Problem: at which share of Y replaced by In does the band gap of YCuO2 (R-3m) reach 1.1 eV, within 0.1 eV? We answer this with PBEsol+U calculations in SIESTA. These values were computed on structures relaxed beforehand with PBEsol. Calculations are available only at the following settings: 0, 33.3, 66.7 and 100 %.

A first calculation at 0 % returns 2.9 eV. Here the first result is too high, and it came from an extreme setting. That leaves settings on one side only. Taking 66.7 % next, we obtain 1.1 eV. We have reached the target of 1.1 eV within the tolerance, so we stop.